The question was at which pressure the change in volume per atom of BaSrZr2O6 (P4/mmm) would reach −1.673 %, within 0.100 %, and we answered it with r2SCAN calculations in VASP 6.6.1. Only the settings 1.5, 3, 4.5 and 6 GPa are admissible for the calculations.

At 4.5 GPa, the starting point, the calculation gave −2.545 %. The value so far was too low. One point could not tell us the direction, so a second run at 1.5 GPa was needed, and it gave −0.885 %.

The linear estimate from the last two runs put the target at about 2.9 GPa, so we went to 3 GPa, the nearest available setting. That gave −1.734 %. That was within the tolerance, so we stopped there.